# Density across crystals that contain scandium: a screening study

Which of the 11 crystals that contain scandium reaches a density of 2.547 g/cm³, within 0.100 g/cm³? To answer this, r2SCAN+D3(BJ) calculations in VASP are run for one candidate at a time.

The following table gives the mean atomic mass of each candidate, which is already known.

```
candidate    structure  mean atomic mass (u)
ScAlCl6             R3                 35.58
ScB7N8            Imm2                 14.54
Sc5SbTe7Se2       P3m1                 93.18
ScHO2           Cmc2_1                 19.49
ScCl              R-3m                 40.20
ScB2N3             R32                 18.10
ScAsTeSe2          R3m                 81.08
ScSbTe2Se          R3m                100.18
ScSb3Te2Se4         Cm                 98.13
ScB3N4            C2/m                 16.68
ScBN2               R3                 20.95
```

Guiding the choice is a trend seen in earlier results for crystals that contain scandium, where a higher mean atomic mass mostly goes with a higher density. For ScSbTe2Se, the first candidate, the density comes out as 5.691 g/cm³. Since the result is above the target, the next candidate has a lower mean atomic mass. The choice is ScBN2 (20.95 u), which gives 2.985 g/cm³. With the result too high, ScB7N8 is chosen for its lower mean atomic mass of 14.54 u. It yields 2.494 g/cm³. That value lies close enough to 2.547 g/cm³, and this crystal ends the search after three runs.